Objective: the pressure at which SrZrAl2O6 (Imm2) has a mean nearest-neighbour distance of 1.9433 Å, to within 0.0008 Å. Method: rigid-ion Morse as implemented in LAMMPS. Calculations are available only at the following settings: 0, 1.5, 3 and 6 GPa.

An initial run at 3 GPa gives 1.9514 Å. The current value is too high. Since pressure usually brings the atoms closer together, the next run uses 6 GPa and gives 1.9434 Å. This agrees with the target within the tolerance. The search ends after two runs.